Using r2SCAN+rVV10 in the unnamed plane-wave code, we calculate the elastic constant C13 of 13 crystals of three elements one by one until a value of 47 GPa, within 6 GPa, is found.

The volume per atom of each candidate is known from earlier calculations and is listed in the following table.

| candidate | structure | volume per atom (Å³) |
|---|---|---|
| TiAsCl | P3m1 | 21.537 |
| Be3CdO4 | I-42m | 8.666 |
| GaCuSe2 | P-4m2 | 21.500 |
| BaHgO2 | R-3m | 23.378 |
| InAgO2 | R-3m | 14.572 |
| Ga2SeS | P-3m1 | 23.056 |
| Zr2SeS3 | P3m1 | 23.523 |
| Ge2SeS | R-3m | 20.591 |
| SiGeS4 | P-4m2 | 21.520 |
| GaAlN2 | P-4m2 | 10.838 |
| Hf3Te5Se | R3 | 30.093 |
| Al3NiPt | P3m1 | 14.693 |
| Sc4GeTe7 | P-3m1 | 29.455 |

For crystals of three elements, earlier results indicate that the elastic constant C13 is mostly lower when the volume per atom is larger. The search makes use of this.

For SiGeS4, the first candidate, the elastic constant C13 comes out as 12 GPa. The value falls short of the target, so we turn to a smaller volume per atom and calculate Al3NiPt (14.693 Å³), which yields 94 GPa. A straight line through the last two results puts the target at a volume per atom of about 18.606 Å³. Of the crystals left, Ge2SeS comes nearest, with 20.591 Å³, and gives 44 GPa. This crystal matches the target of 47 GPa within the tolerance and is the one that was looked for.